Finding the strain along [110] under uniaxial stress that gives Co3PdPt2 (P4/mmm) a target density

The target is a density of 14.465 g/cm³ for Co3PdPt2 (P4/mmm), with a tolerance of 0.007 g/cm³, and the setting to be varied is the strain along [110] under uniaxial stress. The calculations are done with PBEsol in VASP. Only the settings -1.6, -0.8, 0, +0.8 and +1.6 % are available for the runs.

As a starting point, a run at +1.6 % yields 14.450 g/cm³. So far the value is too low. Since stretching a crystal usually lowers its density, the next setting should lie on the side that corrects this, and +0.8 % was chosen. It gave 14.484 g/cm³. The target of 14.465 g/cm³ lies between the results for +0.8 % and +1.6 %, which are neighbouring settings, yet neither result falls within the tolerance. The closest is +1.6 %, with 14.450 g/cm³. A straight line between the two results reaches the target at about +1.25 %.